### Rb2CdPbCl6 (P4/mmm): setting the density by changing the pressure

For Rb2CdPbCl6 (P4/mmm), the pressure is changed until the density is 3.96 g/cm³, within 0.02 g/cm³. All runs are done with PET-MAD-S 1.6 in UPET. Only the values 0, 1.5, 3 and 4.5 GPa can be sampled in the calculations.

The search begins at 4.5 GPa, which gives 4.08 g/cm³. The value is too high at this point. We moved to 1.5 GPa, since pressure raises the density. The new value is 3.79 g/cm³. From a straight line through the last two points, the target lies at about 3.3 GPa. The run at 3 GPa gives 3.95 g/cm³. This meets the target of 3.96 g/cm³ within the tolerance. The search ends.

For reference, every run is listed below in the order it was made.

```
pressure (GPa)	density (g/cm³)
4.5	4.08
1.5	3.79
3	3.95
```